### Tuning the minimum direct gap of CsCdF3 (cubic perovskite) by biaxial strain in the (001) plane

The aim here is to find the biaxial strain in the (001) plane at which CsCdF3 (cubic perovskite) has a minimum direct gap of 4.71 eV, to within 0.02 eV. The runs were done with TPSS in Quantum ESPRESSO. Structures were relaxed with r2SCAN first, and the properties were then calculated on those fixed structures with a different method. Bear in mind that we can only look at -2, -1, 0, +1 and +2 %, since those are the settings for which runs can be done here.

The search begins at −2 %, which gives 4.93 eV.

The first run sat at one end of the available settings and its value came out too high. That leaves only the settings on one side, so the next run uses −1 %, which gives 4.88 eV.

From the last two runs, a linear estimate places the target at about +2.4 %. At +2 %, the closest available setting, the result is 4.60 eV.

A straight-line estimate through the last two runs lands at about +0.8 %. Since +1 % is the nearest available setting, that was run next, giving 4.71 eV.

The search is finished: the result lies within the tolerance, reached in four runs.